### Finding the share of Hf replaced by Zr at which HfSe2 (CdI2 type) reaches a target density

For HfSe2 (CdI2 type), which share of Hf replaced by Zr brings the density to 7.8 g/cm³? We accept a result within 0.1 g/cm³. Calculations are done with MACE-MPA-0+D3(BJ), using MACE 0.3.16. Only 0, 25, 50, 75 and 100 % can be used as settings.

The first run is at 25 %. It gives 7.2 g/cm³. This is too low. One run does not show which way to go. So a second run is made at 0 %. It gives 7.8 g/cm³. Close enough. The search stops after two runs.